The density of RuSn2 (I4/mcm) depends on the strain along [001] under uniaxial stress. The aim is a value of 9.826 g/cm³, within 0.006 g/cm³. The runs use PBEsol in VASP 6.6.1. Calculations are available only at -3, -2, -1 and 0 %.

The search starts at 0 %. The result is 9.742 g/cm³. A result that is too low calls for a change of setting. The change is chosen because stretching a crystal usually lowers its density. −2 % is taken next. It yields 9.825 g/cm³. The result matches the target of 9.826 g/cm³ within the tolerance. No further run is needed.